## Determination of the strain along [0001] under uniaxial stress at which Ga2CS (R3m) attains a target maximum zone-centre phonon frequency without LO shift

It was to be determined at which strain along [0001] under uniaxial stress the maximum zone-centre phonon frequency without LO shift of Ga2CS (R3m) comes to 591.03 cm⁻¹ within 1.00 cm⁻¹. Calculations were performed with VASP at the PBE level. No runs can be carried out except at -2, -1, 0, +1 and +2 %.

The starting point was -2 %, for which 613.00 cm⁻¹ was found.

A value above the target was obtained in the first run, which used a setting at one end of the range. The search is therefore continued on the one remaining side, with 0 %. The result is 597.74 cm⁻¹.

According to a straight line through the last two runs, the target lies at about +0.9 %. The closest setting available, +1 %, gave 590.71 cm⁻¹.

The tolerance is met, and the search is concluded with three runs in total.